### The biaxial strain in the (0001) plane at which In4CdP4S (R3m) attains a prescribed band gap

This section seeks the biaxial strain in the (0001) plane for which In4CdP4S (R3m) attains a band gap of 0.441 eV, allowing a deviation of 0.006 eV. The band gap is calculated with PBEsol using VASP. Runs were possible at -1, 0, +1 and +2 % only, and the discussion below is confined to these settings.

The first calculation, at -1 %, gives 0.468 eV. The value obtained at the extreme setting used first is too high. This leaves only the settings on one side to be examined, beginning with +1 %, for which the calculation gives 0.431 eV. A linear estimate based on the last two runs places the target near +0.5 %. The closest setting that can be used is 0 %, and there the result is 0.460 eV. The results for the adjacent settings 0 % and +1 % bracket the target of 0.441 eV, and no setting lies between them. Since neither result is within the tolerance, the search concludes without success. The best available setting is +1 %, which gives 0.431 eV, while linear interpolation places the target at about +0.7 %.

All calculations discussed in this section are summarised below in chronological order.

\begin{tabular}{lr}
\hline
strain (\%) & band gap (eV) \\
\hline
-1 & 0.468 \\
1 & 0.431 \\
0 & 0.460 \\
\hline
\end{tabular}